The minimum direct gap of GaIn5Se6 (single layer) was to be brought to 1.61 eV, within 0.03 eV, by choice of the biaxial strain in its plane. The runs used PBE+rVV10L in VASP. These calculations used structures relaxed previously with PBEsol. The set of settings was fixed in advance at 0, +1, +2 and +3 %, so runs could be made at these values only.

The search began at 0 %, which gave 1.79 eV. With the first run already at the end of the available settings and its result too high, only one side was left to search. The run at +1 % followed and gave 1.61 eV. That met the target of 1.61 eV within the tolerance, so the search stopped.